Calculations with PBE in VASP 6.6.1 are used to find the biaxial strain in the (11-20) plane at which the density of Hf2S (P6_3/mmc) comes to 11.16 g/cm³, within 0.01 g/cm³. The available runs cover -0.75, 0, +0.75 and +1.5 % and nothing in between.

We start at 0 % and obtain 11.06 g/cm³.

The value so far is too low. Since stretching a crystal usually lowers its density, the next setting to try is -0.75 %, which gives 11.15 g/cm³.

This lies close enough to the target to end the search.